## Screening films with (100) faces for a specified electron affinity

For 11 films with (100) faces, the aim was to find one with an electron affinity of 4.3 eV, within 0.1 eV. The electron affinity was obtained one candidate at a time, with LDA in CP2K 2026.2. Before these calculations, the structures were relaxed with r2SCAN.

Listed below is the band gap of each candidate, taken from earlier calculations.

| candidate | crystal structure | film | band gap (eV) |
|---|---|---|---|
| In5As4P(100) | I-4m2 | 4.3 Å | 1.4 |
| In5Sb2As3(100) | I-4m2 | 6.7 Å | 0.2 |
| NaNiO2(100) | C2/m | 5.0 Å | 0.2 |
| In5Sb3P2(100) | Imm2 | 4.4 Å | 1.3 |
| In3SbAsP(100) | Imm2 | 8.7 Å | 0.5 |
| GaAlN2(100) | Pca2_1 | 8.2 Å | 2.1 |
| SiGe2(100) | Imma | 4.0 Å, H-capped | 2.1 |
| AlInAs2(100) | Pmn2_1 | 8.3 Å | 1.3 |
| Al2Ga3As5(100) | I-4m2 | 4.0 Å | 1.7 |
| Al2InP3(100) | Imm2 | 7.9 Å | 1.4 |
| Al2O3(100) | C2/m | 17.2 Å | 4.4 |

For films with (100) faces, a larger band gap has been found in earlier results to go mostly with a smaller electron affinity. The choice was guided by this.

1. A value of 2.6 eV was obtained for SiGe2(100), the first candidate.
2. Too low a result was obtained, and the next candidate, In5Sb2As3(100), was picked for its smaller band gap of 0.2 eV. Its result is 4.6 eV.
3. A linear estimate from the last two results places the target at a band gap of about 0.5 eV. The nearest remaining candidate is In3SbAsP(100), at 0.5 eV, which gave 4.3 eV.

With this value the target of 4.3 eV is reached within the tolerance, and this crystal was taken as the answer after three runs.